Calculations with r2SCAN+rVV10 in the unnamed code are run on 8 crystals of space group Fm-3m in turn. The aim is a Young's modulus of 276.0 GPa. The tolerance is 7.0 GPa.

Earlier calculations provide the starting data. The table lists the volume per atom for each candidate.

| candidate | volume per atom (Å³) |
|---|---|
| Ba2NbAlO6 | 12.6 |
| Ba2TaAlO6 | 12.6 |
| ZrNiF6 | 15.9 |
| Sr2HfGeO6 | 12.2 |
| Ba2TiPbO6 | 14.0 |
| ZrZnF6 | 16.2 |
| TaAlPb2O6 | 12.0 |
| Sr2HfPbO6 | 14.4 |

Among crystals of space group Fm-3m, a larger volume per atom mostly goes with a lower Young's modulus. The search uses this to choose the next candidate.

The search begins with Ba2TiPbO6, which gives a Young's modulus of 231.9 GPa.

Since the value is too low, the next crystal needs a smaller volume per atom. Ba2NbAlO6 has a volume per atom of 12.6 Å³. Its calculated value is 271.9 GPa.

The sought crystal has been found. No further candidates are checked.